### Search over biaxial strain in the (100) plane for the density of Cu3AuSn4 (C2/m)

The question was at which biaxial strain in the (100) plane the density of Cu3AuSn4 (C2/m) reached 9.19 g/cm³, within 0.02 g/cm³. It was answered with PET-MAD-S 1.6 calculations in UPET 0.3.1. Runs were available for -2.4, -1.6, -0.8 and 0 %, and only for these.

At 0 %, the starting point, the result was 9.06 g/cm³. It is known that stretching a crystal usually lowers its density. With the value too low, −0.8 % was chosen next and gave 9.15 g/cm³. Moving in the same direction, the next run was at −1.6 %, which gave 9.24 g/cm³. No setting met the tolerance. The target of 9.19 g/cm³ lay between the results for the neighbouring settings −1.6 % and −0.8 %, but neither was close enough. The closest was −0.8 %, with 9.15 g/cm³, and a straight line between the two results reached the target at about −1.16 %.